Using PET-OMat-S+D3(BJ) in UPET 0.3.1, I calculate the elastic constant C33 of 14 crystals that contain oxygen one at a time until one gives 343.59 GPa within 10.00 GPa. The volume per atom of each candidate is known from earlier calculations and is listed below.

\begin{tabular}{lr}
\hline
candidate & volume per atom (Å³) \\
\hline
LaFe2BiO6 (R3) & 12.40 \\
Na2SbNO6 (R32) & 14.51 \\
Bi2Se2O (P4/nmm) & 23.82 \\
Sc2O3 (P-3m1) & 11.02 \\
VAl3O6 (R3) & 9.08 \\
In2O3 (P-3m1) & 12.64 \\
K3Cr2CuO8 (P-3m1) & 14.63 \\
ZrO2 (P4\_2/nmc) & 11.31 \\
Li2ZrSeO6 (R3) & 9.98 \\
CO2 (P4\_12\_12) & 7.67 \\
SnO2 (rutile) & 12.42 \\
BaNb2P2O11 (R-3m) & 15.01 \\
ScInCu2O4 (R-3m) & 13.31 \\
GeO2 (P4\_12\_12) & 14.59 \\
\hline
\end{tabular}

In earlier results for crystals that contain oxygen, the elastic constant C33 mostly falls as the volume per atom rises, so a larger volume per atom points to a lower elastic constant C33. I picked candidates on that basis.

1. The first candidate is SnO2, with an elastic constant C33 of 379.45 GPa.
2. That is too high, so I take a crystal with a larger volume per atom next: ScInCu2O4, with 13.31 Å³. It gives 347.72 GPa.

This is the crystal I was looking for.